The question addressed here is which pressure brings the volume per atom of Na2S (antifluorite) to 18.9 Å³, to within 0.3 Å³, and it is answered by a series of PBE calculations with the unnamed plane-wave code. Runs are available at -1, 0, 0.3, 0.7, 1.5, 3, 5 and 10 GPa and at no other setting.

At 0 GPa, the starting point of the search, the result is 23.6 Å³. As the current result is too high and pressure lowers the volume per atom, the search continues on the side this indicates, with 3 GPa. That run gives 21.6 Å³. From a straight line through the last two points, the target should lie at about 7.05 GPa. The closest setting that can be used is 5 GPa, which yields 20.7 Å³. Fitting a straight line to the last two results suggests a setting of about 9.00 GPa. The run at 10 GPa, which is closest to this estimate, gives 18.9 Å³. With this value inside the tolerance, the search is complete after four runs.